I sought the pressure at which the density of CuBiF4 (R-3m) reaches 7.5 g/cm³ within 0.1 g/cm³, using r2SCAN calculations in VASP 6.6.1. Calculations can be carried out only at the following settings: 0, 2.5, 5, 7.5 and 10 GPa.

The first run, at 0 GPa, gave 6.9 g/cm³. It is known that pressure raises the density. As my value so far was too low, I moved to 5 GPa, where the calculation gave 7.3 g/cm³. From a linear estimate through the last two points, the target should lie at roughly 7.5 GPa. I chose 7.5 GPa as the nearest available setting, which gave 7.5 g/cm³. The result agrees with the target within the tolerance, and the search was complete after three runs.